Question: which biaxial strain in the (0001) plane brings the volume per atom of SiC (P3m1) to 10.61 Å³, within 0.03 Å³? Method: PBEsol in Quantum ESPRESSO. Runs are available only at -1.5, -0.75, 0, +0.75 and +1.5 %.

First run: 10.73 Å³ at 0 %.

The value so far is too high. It is known that stretching a crystal usually gives it more volume. The next setting is therefore -1.5 %. It gives 10.45 Å³.

By a straight line through the last two results, the target lies at about -0.64 %. -0.75 % is the nearest setting that can be used. It gives 10.59 Å³.

The result meets the target within the tolerance. No further runs are needed.

Each run from the text above appears in the following table. Rows follow the order of the runs.

| strain (%) | volume per atom (Å³) |
|---|---|
| 0 | 10.73 |
| -1.5 | 10.45 |
| -0.75 | 10.59 |